**Tuning the band gap of CdS (zinc blende) by thickness of a film with (110) faces**

Target: a band gap of 1.846 eV for CdS (zinc blende), within 0.010 eV. Setting varied: thickness of a film with (110) faces. Method: PW91 in PySCF. Before these calculations, all structures had been relaxed with PBEsol. Values are available at 6.2, 8.2, 10.3 and 12.4 Å. Other settings have no entries.

At 12.4 Å, the first run gives 1.575 eV. At the end setting of the first run, the value was too low. So the search can only move one way. 10.3 Å comes next, with a result of 1.648 eV. The direction is right, but the step was too small. A run at 6.2 Å gives 1.852 eV. The target is met within the tolerance. The search ends after three runs.